The biaxial strain in the (001) plane at which the phonon-limited hole mobility at 300 K in the strained plane of GaAs (zinc blende) reaches 948.24 cm²/(V s), within 30.00 cm²/(V s), is sought by calculations with PBEsol in Quantum ESPRESSO. Mobilities combine HSE06 bands (VASP) with GGA electron–phonon couplings (Quantum ESPRESSO). No settings other than 0, +1.5, +3 and +4.5 % can be used for runs.

At 0 %, a value of 401.36 cm²/(V s) is obtained in the first run. The first run was made at one end of the available settings, and its value was too low. Only settings on one side remain, so +3 % was run next. It gave 798.87 cm²/(V s). A straight line through the last two runs reaches the target at about +4.1 %. The nearest available setting, +4.5 %, gives 942.67 cm²/(V s). This lies within the tolerance of the target, and the search is stopped here.